The effective electron mass of crystals of space group P1 and the search for a specified value

The task is to identify which of 8 crystals of space group P1 has an effective electron mass of 0.580 mₑ, within 0.020 mₑ. The effective electron mass is calculated with PBEsol in CP2K 2026.2, one candidate at a time. Prior to these calculations, all structures were relaxed with r2SCAN.

Values of the band gap from earlier calculations are listed below for all candidates.

```
candidate    band gap (eV)
CdHg5S6               1.19
Rb2Au2I3Cl3           0.37
Rb2Au2ICl5            0.55
Zn4TeSe2S             0.64
ZrSi3Ge2O12           4.37
Zr3HfO8               3.84
Rb8SiGeO8             2.39
CdHg5Te6              0.55
```

In earlier results for crystals of space group P1, the crystals with a larger band gap mostly also have a larger effective electron mass. The search makes use of this.

1. The search begins with CdHg5Te6, which gives 0.483 mₑ.
2. This is too low, so a crystal with a larger band gap is taken next. The choice is Zn4TeSe2S, with a band gap of 0.64 eV, and it gives 0.097 mₑ.
3. The value obtained for Zn4TeSe2S runs counter to the rule of thumb and lies further from the target. Other influences besides the band gap are thus at work, and the search goes on. As the result falls short of the target, the next candidate should have a larger band gap. CdHg5S6, at 1.19 eV, is chosen and yields 0.593 mₑ.

This result matches the target within the tolerance, so the crystal is the one being looked for. The search required three runs.